Finding the biaxial strain in the (001) plane that gives NbSiAs (P4/nmm) the right density

This search looks for the biaxial strain in the (001) plane that brings the density of NbSiAs (P4/nmm) to 6.96 g/cm³, to within 0.02 g/cm³, using PET-OMat-S in UPET. Runs are available at -3.6, -2.4, -1.2 and 0 % and at no other settings.

The search begins at 0 %, where the result is 6.60 g/cm³. So far the result is too low. Physics offers a guide here: stretching a crystal usually lowers its density. Following that hint, the next run uses -2.4 % and yields 6.83 g/cm³. A linear estimate from the last two runs points to roughly -3.8 %, so the next run uses the nearest available setting, -3.6 %, and yields 6.96 g/cm³. That is within the tolerance, so the search ends there, after three runs.